## Adjusting strain along [0001] under uniaxial stress to reach a chosen density in Mg3Zn2O5 (R-3m)

Using VASP 6.6.1 with PBE, the search determines the strain along [0001] under uniaxial stress at which the density of Mg3Zn2O5 (R-3m) equals 4.752 g/cm³, within a tolerance of 0.006 g/cm³. Calculations are limited to a fixed set of settings, namely -1.5, 0, +1.5 and +3 %.

The initial run is made at 0 % and returns 4.791 g/cm³.

It is known that stretching a crystal usually lowers its density. With the value so far too high, the workflow continues on the side this indicates and calculates +3 %, which yields 4.705 g/cm³.

Following a straight line through the previous two runs, the target should lie near +1.4 %. The nearest setting that can be used is +1.5 %, and it yields 4.749 g/cm³.

Since the result falls inside the tolerance, the search is complete after three runs.